For SrCu2O3 (Cmmm), the share of O replaced by F is sought at which the lattice parameter a equals 3.9812 Å to within 0.0060 Å. The calculations employ r2SCAN and were run in the unnamed plane-wave code. It should be noted that results can be obtained only at 0, 5.56, 8.33 and 16.67 %.

The initial run was made at 0 % and produced 3.9267 Å. The starting setting was the most extreme one available. Its value fell short of the target. Settings on the far side do not exist, so the search moved the other way. With 5.56 %, the value is 3.9651 Å.

On a straight-line estimate through the last two results, the target lies at about 7.9 %. The next run was therefore made at 8.33 %, the nearest possible setting, and gave 3.9810 Å. The tolerance is met, and the search is accordingly closed.